Searching among crystals that contain bismuth for a given volume per atom

The task is to find which of 12 crystals that contain bismuth has a volume per atom of 22.892 Å³, within 1.000 Å³. The volume per atom is calculated with PET-MAD-S 1.6 in UPET, one candidate at a time.

The following table lists the known mean atomic mass of every candidate.

| candidate | structure | mean atomic mass (u) |
|---|---|---|
| NaBiF6 | R-3 | 43 |
| AlInBi2 | R3m | 140 |
| ZnSnBi2 | R3m | 151 |
| CuAg5Bi2 | Pmm2 | 128 |
| ScIn3Bi2N6 | C2 | 74 |
| AlBBiAs | R3m | 80 |
| LiMgBi | half-Heusler | 80 |
| Be3AlBi2P | P-6m2 | 72 |
| Cs2BiSbTe4 | C2/m | 138 |
| Bi2Cl5F | I4/mmm | 77 |
| Cs2AgBiI4Br2 | I4/mmm | 125 |
| Li3Bi | Fm-3m | 57 |

In earlier results for crystals that contain bismuth, the crystals whose mean atomic mass is higher mostly have a volume per atom that is larger. This trend guides the choice. First we calculate Li3Bi, which gives 18.750 Å³. This is too low, so the next candidate should have a higher mean atomic mass: Be3AlBi2P, with a mean atomic mass of 72 u. It gives 19.950 Å³. To bring the value up, we move to a higher mean atomic mass and take AlBBiAs, at 80 u. The calculation gives 21.965 Å³. At 21.965 Å³, AlBBiAs meets the target of 22.892 Å³, so the search is complete.